Calculations with PBE in Quantum ESPRESSO 7.5 are used to find, among 10 films that contain tin, one whose work function is 4.44 eV within 0.04 eV. Candidates are taken one at a time.

For each candidate, the mean nearest-neighbour distance is already known from previous calculations and is tabulated below.

```
candidate	crystal structure	film	mean nearest-neighbour distance (Å)
WMoSi2GeSn(100)	–	8 Å, Sn at the surface	2.632
Mg2SiSnN4(100)	I-4	11.8 Å	1.878
La2Au2SnAs(11-20)	P-6m2	4.7 Å	2.888
Ge3SnPb2(100)	I-4m2	9.0 Å	2.751
CuAgSn(001)	I4/mmm	19.2 Å	2.749
Sn2SeO3(010)	–	12 Å, Se at the surface	2.125
SnBi(100)	I-4m2	9.3 Å	3.101
SnGeSiC(11-20)	P3m1	5.6 Å	2.059
Au3Sn8Pb4(001)	–	10 Å, Pb at the surface	2.845
AuPdSn8(010)	C222	17.6 Å	2.826
```

Among films that contain tin, a larger mean nearest-neighbour distance has mostly gone with a smaller work function in earlier results, and the choice of candidates is guided by this.

The first candidate is Au3Sn8Pb4(001), with a work function of 3.87 eV. This is too low, so the next candidate has a smaller mean nearest-neighbour distance: Sn2SeO3(010), with 2.125 Å. It gives 4.74 eV. Since the result exceeds the target, CuAgSn(001) is chosen next for its larger mean nearest-neighbour distance of 2.749 Å. Its value is 4.34 eV. A linear estimate from the last two results places the target at a mean nearest-neighbour distance of about 2.593 Å. The nearest remaining candidate is WMoSi2GeSn(100), at 2.632 Å, which yields 4.42 eV. This is the crystal sought, as its value is close enough to 4.44 eV.